### Finding the pressure that gives Sr3BiAs (Pm-3m) the minimum direct gap we want

The question was at which pressure the minimum direct gap of Sr3BiAs (Pm-3m) reaches 0.214 eV, within 0.010 eV. I answered it with r2SCAN calculations in the unnamed plane-wave code. The setup allows runs at 0, 1.5, 3 and 4.5 GPa, but not at any other setting.

At 1.5 GPa, the first result was 0.301 eV. Too high, but with only one run I couldn't tell which way to move. A second run at 4.5 GPa gave 0.440 eV. The last two runs, joined by a straight line, point to roughly -0.4 GPa. I used 0 GPa, the closest available, and it gave 0.214 eV. Since that falls inside the tolerance, no further runs were needed. In total it took three runs.